**Setting the band gap of GeSiC2 (P-4m2) by means of strain along [001] under uniaxial stress**

The target is a band gap of 2.42 eV for GeSiC2 (P-4m2), with a tolerance of 0.01 eV. The setting varied is the strain along [001] under uniaxial stress. Each run uses mBJ+SOC in VASP. These calculations start from structures relaxed with PBEsol. Calculations are available only at -1, -0.5, 0, +0.5 and +1 %.

A first calculation at 0 % yields 2.35 eV. This is below the target. A second point is needed to see the trend. At -0.5 % the value is 2.38 eV. A linear estimate from the last two runs puts the target near -1.17 %. The closest setting that can be used is -1 %. The run there gives 2.42 eV. The target of 2.42 eV is reached within the tolerance. The search ends after three runs.